# Finding the share of Se replaced by S that gives Pt2TeSe3 (single layer) a target lattice parameter b

This workflow looks for the share of Se replaced by S that brings the lattice parameter b of Pt2TeSe3 (single layer) to 6.5915 Å, with a tolerance of 0.0100 Å. The calculations use PET-MAD-S 1.6+D3(BJ) in UPET 0.3.1. No run can be made at settings other than 0, 16.7, 50, 83.3 and 100 %.

The first run, at 16.7 %, gives 6.5382 Å.

That is lower than needed. To find out which way to go, a second run is made at 0 %, with the result 6.5886 Å. This value matches 6.5915 Å within the tolerance, which ends the search.